## A target Fermi velocity among crystals that contain bismuth

Here there are 8 crystals that contain bismuth, and the goal is the one whose Fermi velocity comes to 7.87 ×10⁵ m/s, within 0.10 ×10⁵ m/s. Each candidate is calculated separately with PBE, using FLEUR. The crystal structures were relaxed beforehand with r2SCAN, and these calculations start from those structures. We already know the mean atomic mass of all the candidates:

```
candidate              mean atomic mass (u)
GaInBi2 (P4/mmm)                     150.63
Zn3Bi (I4/mmm)                       101.28
AuBiTeSe (R3m)                       153.13
InAgBi (Imm2)                        143.89
Zn2BiBr (R-3m)                       104.91
InAuBi (half-Heusler)                173.59
AuHg2Bi (F-43m)                      201.78
InAuPdBi (F-43m)                     156.80
```

So, going by earlier results for crystals that contain bismuth, a higher mean atomic mass mostly means a lower Fermi velocity, and that is how the candidate is chosen.

We start with Zn2BiBr, and its Fermi velocity comes out as 8.01 ×10⁵ m/s. The result is too high, so a crystal with a higher mean atomic mass comes next: InAgBi, with a mean atomic mass of 143.89 u. It gives 9.29 ×10⁵ m/s. For InAgBi the rule of thumb fails, and the result drifts away from the target. So the mean atomic mass isn't everything, and we carry on. We're above the target, so we pick InAuBi, whose mean atomic mass of 173.59 u is higher. That gives 7.99 ×10⁵ m/s. We're above the target, so we pick AuHg2Bi, whose mean atomic mass of 201.78 u is higher. That gives 7.84 ×10⁵ m/s. The result for AuHg2Bi is 7.84 ×10⁵ m/s, close enough to 7.87 ×10⁵ m/s, and that took four runs in total.